Our question is at what pressure the mean nearest-neighbour distance of Na2AsPH8O10 (Pm) reaches 1.2622 Å, allowing a tolerance of 0.0010 Å. To answer it, we run calculations with r2SCAN in VASP. Only 0, 3, 6 and 9 GPa are available as settings for the runs, and any answer must be chosen from among them.

To get started, we calculate at 0 GPa and obtain 1.2756 Å.
Because the current value is too high, we need to push it the other way. Here a basic physical fact helps: pressure usually brings the atoms closer together. Following it, we choose 3 GPa and obtain 1.2684 Å.
A linear estimate from the last two runs points to roughly 5.6 GPa. The nearest setting we can use is 6 GPa, which gives 1.2616 Å.
That result is close enough to the target, 1.2622 Å, and the search ends after three runs.